Biaxial strain in the (0001) plane required for a target volume per atom in WN (WC type)

Calculations with PBEsol in VASP were used to find the biaxial strain in the (0001) plane at which the volume per atom of WN (WC type) came to 10.51 Å³, to within 0.04 Å³. Runs were available for -3, -1.5, 0, +1.5 and +3 %, and only for these.

Starting at 0 %, the calculation returned 10.10 Å³.
+3 % was run next and gave 10.49 Å³. It lay on the side indicated by physics, since stretching a crystal usually gives it more volume and the value so far had been too low.
With this the target of 10.51 Å³ was met within the tolerance, and the search stopped.